### Target transverse speed of sound in crystals that contain gold

Which of 15 crystals that contain gold has a transverse speed of sound of 1.19 km/s, within 0.05 km/s? We calculate the transverse speed of sound for one candidate at a time with PBEsol in the unnamed plane-wave code.

Candidates and their known mean atomic mass:

```json
[
  {"candidate": "BaAl2AuGe", "structure": "I4mm", "mean atomic mass (u)": 92},
  {"candidate": "CuAuPd2", "structure": "P3m1", "mean atomic mass (u)": 118},
  {"candidate": "AuPt7", "structure": "Fm-3m", "mean atomic mass (u)": 195},
  {"candidate": "YGaAu", "structure": "P6_3/mmc", "mean atomic mass (u)": 119},
  {"candidate": "InAu2Pd", "structure": "P4/mmm", "mean atomic mass (u)": 154},
  {"candidate": "InAu2Sn", "structure": "P-6m2", "mean atomic mass (u)": 157},
  {"candidate": "In2Ni2Au", "structure": "P3m1", "mean atomic mass (u)": 109},
  {"candidate": "Al2Au2SeS3", "structure": "C2", "mean atomic mass (u)": 78},
  {"candidate": "AuRhSn2", "structure": "P-3m1", "mean atomic mass (u)": 134},
  {"candidate": "Au2Pb", "structure": "I4_1/amd", "mean atomic mass (u)": 200},
  {"candidate": "AgAu3", "structure": "Cu3Au type", "mean atomic mass (u)": 175},
  {"candidate": "InAgAu2", "structure": "P3m1", "mean atomic mass (u)": 154},
  {"candidate": "InAu2Pd", "structure": "P3m1", "mean atomic mass (u)": 154},
  {"candidate": "V8Au", "structure": "I4/mmm", "mean atomic mass (u)": 67},
  {"candidate": "MnAlFeAu", "structure": "F-43m", "mean atomic mass (u)": 84}
]
```

Among crystals that contain gold, a higher mean atomic mass mostly goes with a lower transverse speed of sound. Earlier results show this, and the search uses it. First we calculate InAu2Pd (P3m1). The transverse speed of sound is 1.30 km/s. Too high. We pick a candidate with a higher mean atomic mass, InAu2Sn (157 u). The result is 1.38 km/s. The result for InAu2Sn does not follow the rule of thumb. So mean atomic mass does not explain everything. The search continues. To bring the value down, AgAu3 with a higher mean atomic mass (175 u) is calculated next: 1.33 km/s. Above the target, so we move to a higher mean atomic mass. AuPt7 has 195 u and gives 1.75 km/s. Against the rule of thumb, AuPt7 moved away from the target. Other factors than mean atomic mass matter too. We go on. Being too high, the result leads to Au2Pb, a candidate with a higher mean atomic mass of 200 u. Its calculation gives 1.23 km/s. Done. Au2Pb gives 1.23 km/s, which meets the target. Total: five runs.